Among 14 crystals that contain tungsten, a crystal with a bulk modulus of 262 GPa, within 3 GPa, is sought. Candidates are calculated one after another with PET-OMAD-S, using UPET.

The following table gives, for each candidate, the volume per atom taken from earlier calculations.

| candidate | volume per atom (Å³) |
|---|---|
| WMoSi2Ge2 (Amm2) | 14.088 |
| WMoO5 (Amm2) | 13.107 |
| Cr3W (Fm-3m) | 12.375 |
| Ta2PtW (P4/mmm) | 16.424 |
| ZnWS4 (P2/c) | 20.841 |
| VW2Si4Ge2 (C2/m) | 13.618 |
| TaW3Si8 (C2/m) | 13.617 |
| ReW3O12 (Im-3m) | 13.641 |
| VW3Si4 (Pmm2) | 14.210 |
| TaV2WCN3 (P3m1) | 9.527 |
| ZrW3Si7Ge (I4mm) | 14.173 |
| Ta8W (I4/mmm) | 17.423 |
| NbW2Mo (C2/m) | 15.994 |
| TaWMo3As5 (P3m1) | 16.017 |

For crystals that contain tungsten, the bulk modulus is mostly lower where the volume per atom is larger, according to earlier results. This relation informs the selection.

For ZrW3Si7Ge, the first candidate, the result is 188 GPa.

To bring the result up, a candidate with a smaller volume per atom is needed. The next calculation is for TaV2WCN3, with a volume per atom of 9.527 Å³, and gives 321 GPa.

A straight line through the last two results puts the target at a volume per atom of about 11.588 Å³. Of the remaining candidates, Cr3W comes closest (12.375 Å³), and it gives 263 GPa.

This satisfies the tolerance, so the crystal is the one sought. The search required three runs in total.